**Screening crystals that contain carbon for a specified bulk modulus**

Sought: one of 8 crystals that contain carbon with a bulk modulus of 277.91 GPa, within 6.00 GPa. Candidates are calculated one at a time with PBE in the unnamed plane-wave code. Earlier calculations provide the formation energy listed below for each candidate.

| candidate | formation energy (eV/atom) |
|---|---|
| GaFe3C (Pm-3m) | -0.093 |
| Ge2C (Fd-3m) | 0.849 |
| Si4GeSnC2 (Pm) | 0.322 |
| TaC (P6_3mc) | -0.117 |
| TiNbC2 (P4/mmm) | -0.786 |
| GeSnC6 (P-42m) | 1.199 |
| Si2SnC5 (P3m1) | 0.822 |
| Cd2AgCCl (P4/mmm) | 0.280 |

Among crystals that contain carbon, those with a higher formation energy have mostly had a lower bulk modulus in earlier results, and the search uses this.

First candidate: TaC. Its bulk modulus comes out as 222.60 GPa. The value lies below the target, so TiNbC2 is chosen for its lower formation energy, -0.786 eV/atom. It yields 278.47 GPa. TiNbC2 meets the target with 278.47 GPa, after two runs.